The aim is to find the biaxial strain in the (0001) plane that brings the strain normal to the plane of SiO2 (P6_422) to -1.494 %, within a tolerance of 0.200 %. The calculations are carried out with PBEsol in GPAW. Only the settings -1.6, -0.8, +0.8 and +1.6 % were available for the calculations.

At +0.8 %, the result was -0.978 %.

The present result is too high, and because a crystal that is stretched in a plane usually gets thinner across it, the appropriate side of the range is clear. The next run, at +1.6 %, returned -1.972 %.

The target of -1.494 % is bracketed by the results for +0.8 % and +1.6 %, which are neighbours among the available settings. Both miss the tolerance, so no setting is accepted. The result for +1.6 % is the closest, at -1.972 %. By linear interpolation the target would be reached at about +1.22 %.